The question here was which of the 14 films with (10-10) faces that contain tellurium reaches a work function of 4.77 eV to within 0.04 eV. I used PBEsol in Quantum ESPRESSO 7.5 and calculated the candidates one after the other. The following table shows the mean nearest-neighbour distance of the candidates, as known from earlier calculations.

| candidate | crystal structure | film | mean nearest-neighbour distance (Å) |
|---|---|---|---|
| HgTe(10-10) | P3_221 | 9.1 Å | 2.770 |
| TlMo3Te3(10-10) | P6_3/m | 8.2 Å | 2.802 |
| CrTe(10-10) | NiAs type | 3.5 Å | 2.765 |
| PdTe(10-10) | NiAs type | 3.6 Å | 2.699 |
| NiTe2(10-10) | – | 10 Å, Te at the surface | 2.516 |
| MnFeTe2(10-10) | P-3m1 | 10.6 Å | 2.567 |
| MnPdTe2(10-10) | P-3m1 | 3.6 Å | 2.740 |
| Ni3Te4I2(10-10) | – | 10 Å, I at the surface | 2.549 |
| Ni3Te4Cl2(10-10) | – | 10 Å, Cl at the surface | 2.461 |
| NiTe(10-10) | NiAs type | 6.9 Å | 2.548 |
| Pd3Te4S2(10-10) | – | 10 Å, S at the surface | 2.554 |
| PdTe2(10-10) | – | 10 Å, Te at the surface | 2.651 |
| Pd3Te4Se2(10-10) | – | 10 Å, Se at the surface | 2.603 |
| Ni3P2Te4(10-10) | – | 10 Å, P at the surface | 2.384 |

Among films with (10-10) faces that contain tellurium, a larger mean nearest-neighbour distance mostly goes with a smaller work function, according to earlier results. This helped me decide which candidate to try.

For NiTe(10-10), the first candidate, I got a work function of 4.55 eV. To bring the result up, I went to NiTe2(10-10), which has a smaller mean nearest-neighbour distance (2.516 Å). Its result was 4.78 eV. That meets the target of 4.77 eV within the tolerance, so this is the crystal I wanted, found after two runs.